Finding a crystal with a target minimum direct gap among crystals of space group P-3m1

The aim is to find, among 9 crystals of space group P-3m1, one with a minimum direct gap of 5.134 eV to within 0.100 eV. I compute the minimum direct gap for one candidate at a time using PBE0@PBE in GPAW. The structures used here had been relaxed beforehand with PBEsol, a different method. The following table lists the mean atomic mass of all candidates, which is known beforehand.

| candidate | mean atomic mass (u) |
|---|---|
| CaMg2Sb2 | 66.44 |
| Rb2LiRhCl6 | 49.35 |
| BaMg2Sb2 | 85.89 |
| Ba3SrNb2O9 | 55.29 |
| Cd2HgF6 | 59.93 |
| BaPb2S3 | 107.98 |
| SrMg2Sb2 | 75.95 |
| BaMg2As2 | 67.16 |
| Al2GaInO6 | 33.45 |

Among crystals of space group P-3m1, a higher mean atomic mass has mostly gone with a smaller minimum direct gap in earlier results, and I rely on this to choose among the candidates.

The first candidate is SrMg2Sb2, for which I obtain 2.767 eV. The value lies below the target, so I select Rb2LiRhCl6, with a lower mean atomic mass of 49.35 u. I find 4.149 eV. With the result below the target, I move to Al2GaInO6, whose mean atomic mass of 33.45 u is lower. The calculation gives 5.202 eV. This crystal matches the target of 5.134 eV within the tolerance, so it is the one I was looking for. The search took three runs.